## Search over pressure for a wanted lattice parameter c of HfSnO4 (Cmmm)

The question addressed is which pressure gives HfSnO4 (Cmmm) a lattice parameter c of 3.206 Å to within 0.001 Å. The answer comes from a series of PET-OMat-S calculations in UPET. No runs can be made between the listed settings, which are 0, 2.5, 5 and 7.5 GPa.

The initial run is made at 0 GPa and returns 3.222 Å. The latest result is too high. The next setting is taken from the side indicated by the fact that pressure usually shortens the lattice parameters, so the search proceeds to 2.5 GPa, where the value is 3.213 Å. Following a straight line through the previous two runs, the target should lie near 4.4 GPa. The nearest setting that can be used is 5 GPa, and it yields 3.206 Å. Since the result falls inside the tolerance, the search is complete after three runs.